Selecting among crystals that contain boron a crystal with a prescribed Young's modulus

Among 10 crystals that contain boron, one is sought whose Young's modulus equals 142 GPa within 10 GPa. The candidates are calculated one after the other with PET-OMat-S in UPET. Earlier calculations provide the mean nearest-neighbour distance for every candidate, as shown below.

```
candidate    structure  mean nearest-neighbour distance (Å)
YAg3B            Pm-3m                                2.426
ZrAg3B2         P6/mmm                                2.438
In2B3Sb3As2         Cm                                2.311
AlGa2BAs4          R3m                                2.331
MoB2            P6/mmm                                1.970
Ga5BP6            P3m1                                2.272
GaBO3             R-3c                                1.514
LaCeB8C4        I4/mmm                                1.768
B4PN3               Cm                                1.619
AlGaBP3           P3m1                                2.177
```

The choice is guided by earlier results for crystals that contain boron: where the mean nearest-neighbour distance is larger, the Young's modulus mostly takes a smaller value.

For LaCeB8C4, the first candidate, the calculation gives 246 GPa.

To lower the result, the search moves to a larger mean nearest-neighbour distance: AlGaBP3, with 2.177 Å, gives 143 GPa.

AlGaBP3 meets the target with 143 GPa, after two runs in total.